This part concerns AlN (zinc blende). Using LDA calculations in the unnamed plane-wave code, I search for the uniaxial strain along z at which its minimum direct gap is 4.54 eV, give or take 0.02 eV. Runs are possible only at -2.5, -2, -1.5, -0.5, 0, +0.5, +1, +1.5, +2 and +3 %, so the answer has to come from these settings.

My first calculation was at -2 %. The result is 4.51 eV. The value is too low so far. With only one point the direction is unknown, so next I calculated at -1.5 % and got 4.48 eV. A straight line through the last two runs reaches the target at about -2.50 %. The nearest available setting is -2.5 %, which gives 4.55 eV. This is within the tolerance, so I stopped the search after three runs.

The following table gathers the runs discussed above, listed in the sequence in which I performed them.

```
strain (%)  minimum direct gap (eV)
-2                             4.51
-1.5                           4.48
-2.5                           4.55
```